Biaxial strain in the (0001) plane and the density of W2Mo2Se5S3 (P3m1)

The search described here concerns the biaxial strain in the (0001) plane at which the density of W2Mo2Se5S3 (P3m1) attains 7.672 g/cm³, allowing a deviation of 0.020 g/cm³. It relies on calculations with GFN1-xTB, run in tblite. The set of permitted settings comprises -1.5, -0.75, 0, +0.75 and +1.5 % and nothing beyond these.

The first run, at 0 %, gives 7.884 g/cm³.

It is known that stretching a crystal usually lowers its density. As the value at this stage is too high, the search proceeds to +1.5 %, which gives 7.683 g/cm³.

The target is thereby reached within the tolerance, and the search closes after two runs.